At which biaxial strain in the (001) plane does GeO2 (rutile) have an in-plane stress of 6.50 GPa, within 0.70 GPa? To find out, we run PBEsol calculations in VASP at several settings. Calculations are available only at -2, -1, +1 and +2 %, so the answer has to be chosen from among these settings.

At -2 %, the first run gives a value of -8.05 GPa. We know that more stretching needs more tensile stress. With the value so far too low, this tells us to continue with +1 %, and that run yields 3.39 GPa. Taking the last two runs as points on a straight line puts the target at roughly +1.8 %. Running at +2 %, as near to that as the settings allow, gives 6.34 GPa. This meets the target of 6.50 GPa within the tolerance, which ends the search.